## Search over strain along [001] under uniaxial stress for a chosen mean nearest-neighbour distance of YIr2Si2 (P4/nmm)

I want the strain along [001] under uniaxial stress that brings the mean nearest-neighbour distance of YIr2Si2 (P4/nmm) to 2.5371 Å, within 0.0020 Å, and I find it through PET-OMat-S calculations in UPET. Only the following settings can be used for a run: -2.4, -1.2, 0, +1.2 and +2.4 %.

I start at 0 %, which gives 2.5480 Å.

So far the result has been too high. Stretching a crystal usually moves its atoms apart, which is why I chose −2.4 % for the next run. The result was 2.5305 Å.

From the last two runs, a linear estimate gives roughly −1.5 %. I use −1.2 %, as close as the settings allow, and get 2.5412 Å.

Between the neighbouring settings −2.4 % and −1.2 % the result passes 2.5371 Å, but it lands within the tolerance at neither. The nearest result is 2.5412 Å, at −1.2 %. A straight-line estimate places the target at about −1.7 %.